### Search over strain along [100] under uniaxial stress for a target density in AlGa4InN6 (Cm)

The strain along [100] under uniaxial stress is sought at which AlGa4InN6 (Cm) has a density of 5.726 g/cm³ (tolerance 0.004 g/cm³). Runs are done with MACE-MPA-0 in MACE. The search is confined to -1, 0, +1 and +2 %, since runs are possible at these settings only.

Starting at 0 %, the result is 5.754 g/cm³. The result so far is too high, and stretching a crystal usually lowers its density. On that basis the search continues with +1 %, which returns 5.725 g/cm³. The search ends here, since the result is close enough to the target. Total: two runs.